# Target minimum direct gap within crystals that contain calcium

The search covers 9 crystals that contain calcium. Its aim is a minimum direct gap of 1.27 eV, within 0.07 eV. Each step is one calculation with LAK in VASP. These calculations start from structures relaxed with r2SCAN.

For each candidate, the mean atomic mass is known in advance:

```
candidate,structure,mean atomic mass (u)
BaCaSn2O6,P4/mmm,51.08
Ca6Bi3Br2Cl,P31m,88.56
Ca6P3Br2Cl,P31m,44.05
Ca6Sb3Br2Cl,P31m,66.75
SrCa3Zn2N4,Amm2,39.46
CaTiO3,Pnma,27.19
Ca6As3Br2Cl,P31m,55.04
BaCaZrTiO6,P4mm,41.25
Ca2HfSnO6,C2/m,47.34
```

The choice of candidate follows a rule for crystals that contain calcium. In earlier results, a higher mean atomic mass mostly came with a smaller minimum direct gap.

The first candidate is BaCaZrTiO6. Its minimum direct gap comes out as 2.69 eV.

The target is lower. Hence Ca6Sb3Br2Cl is tried, whose mean atomic mass is higher at 66.75 u. Its value is 1.81 eV.

The last two results, joined by a straight line, suggest a mean atomic mass of about 82.40 u. Among those left, Ca6Bi3Br2Cl (88.56 u) is closest, and it gives 1.26 eV.

This crystal is the one that was looked for.